In this exercise we ask at which biaxial strain in the (0001) plane the density of Rb4PdPtF12 (R-3m) reaches 4.37 g/cm³, within 0.01 g/cm³. We answer it with PET-OMat-S calculations in UPET. Keep in mind that results can be obtained for -2.4, -1.6, -0.8 and 0 % only, so those are the settings we can check.

Our first try is at 0 %, and it comes out at 4.25 g/cm³. So far the result is too low. Here it helps that stretching a crystal usually lowers its density. Following that, we move to -0.8 %, which gives 4.29 g/cm³.

Drawing a straight line through the last two points, we expect the target near -2.40 %. We run the closest setting, -2.4 %, and get 4.37 g/cm³. The result falls within the tolerance, so the search is finished after three runs.